The goal is to find the pressure at which the mean nearest-neighbour distance for SiGe (Pmma) comes to 2.3356 Å, within 0.0020 Å. I ran SCAN calculations in GPAW at several settings. Only 0, 1.5, 3 and 6 GPa are available as settings for the runs, so intermediate values can't be checked directly.

The first run, at 0 GPa, gives 2.3834 Å. The current value is too high, and pressure usually brings the atoms closer together. That makes 1.5 GPa the sensible next step. It gave 2.3702 Å. Going by a straight line through the previous two points, the target should be near 5.4 GPa. At 6 GPa, the nearest setting on offer, the result is 2.3359 Å. That sits within the tolerance of the target, so no further runs are needed. Total: three runs.